Among 10 crystals of space group P-3m1, which one has a Young's modulus of 66.2 GPa, within 10.0 GPa? I find out with PET-OMat-S calculations in UPET 0.3.1, one crystal at a time.

Before starting, I list the formation energy of the candidates, which earlier calculations have already provided.

```
candidate,formation energy (eV/atom)
FeNiTe2,-0.045
CaMg2Sb2,-0.705
VCrP2,-0.677
VCo2Si6,-0.316
CuAu2Pt3Sn6,-0.361
LaCd2Ge2,-0.370
ZrW2N3,-0.497
ZrHfTaN3,-1.528
TaNbC,-0.574
SrSi2Sn2,-0.129
```

In earlier results for crystals of space group P-3m1, the formation energy and the Young's modulus mostly move in opposite directions: a higher formation energy usually means a lower Young's modulus. I let this guide the search.

I start with SrSi2Sn2. The calculation gives 54.8 GPa.

The result is below the target. I therefore choose CuAu2Pt3Sn6, with a lower formation energy of -0.361 eV/atom, and get 61.1 GPa.

I have found my crystal. CuAu2Pt3Sn6 comes to 61.1 GPa, after two runs in total.